**Selecting a crystal by ionisation energy among films that contain aluminium**

Which of 13 films that contain aluminium has an ionisation energy of 5.954 eV, within 0.020 eV? The ionisation energy is calculated with HSE06@PBE in GPAW 26.7.0, one candidate at a time. Relaxation of the structures had been done with PBEsol in advance. Values of the band gap from earlier calculations are collected below for all candidates.

```
candidate             crystal structure    film  band gap (eV)
Al5AsP4(100)                        I-4  17.4 Å          1.149
Li3AlGa2O6(010)                    C2/m   4.3 Å          3.704
Al3In3SbAs3P2(10-10)               P31m   6.2 Å          1.466
GaAlP2(110)                      Pmc2_1  10.0 Å          2.316
Al3Ga2P4N(010)                       Cm   7.4 Å          2.262
AlIn2P3(010)                       Imm2  18.2 Å          1.873
Al2In2BAs5(010)                      Cm   4.0 Å          2.212
InAlN2(11-20)                       R3m   8.3 Å          1.898
AlGa2SbAs2(100)                  Pmn2_1   8.2 Å          1.481
Al2In3As2P3(010)                     Cm   6.1 Å          1.117
Al2GaInP4(11-20)                   P3m1   7.8 Å          2.549
AlGa2As3(010)                      Imm2   6.0 Å          0.822
Al5InAs3P3(010)                      Cm   6.0 Å          1.011
```

For films that contain aluminium, earlier results indicate that the ionisation energy is mostly higher where the band gap is larger, which informs the choice of candidate. The first candidate is Al3Ga2P4N(010), with an ionisation energy of 6.052 eV. Too high. Next comes InAlN2(11-20), whose band gap is smaller at 1.898 eV, and it gives 5.962 eV. With the target of 5.954 eV met within the tolerance, this crystal is the one that was looked for.